Calculations with PBEsol in the unnamed plane-wave code are used to find the biaxial strain in the (001) plane at which MgNi3C (Pm-3m) has a Drude plasma energy of 3.407 eV, within 0.007 eV. Runs are possible only at the following settings: -3.6, -2.4, -1.2 and 0 %.

The initial calculation is performed at 0 % and yields 3.386 eV. -2.4 % was chosen next and gave 3.457 eV. It was selected because the first run, made at an extreme setting, gave a value that was too low, which leaves only the settings on one side. From a straight line through the two most recent results, the target is expected near -0.7 %. At -1.2 %, the closest available setting, 3.408 eV is obtained. The result is close enough to 3.407 eV, so the search is ended. In total, three runs were made.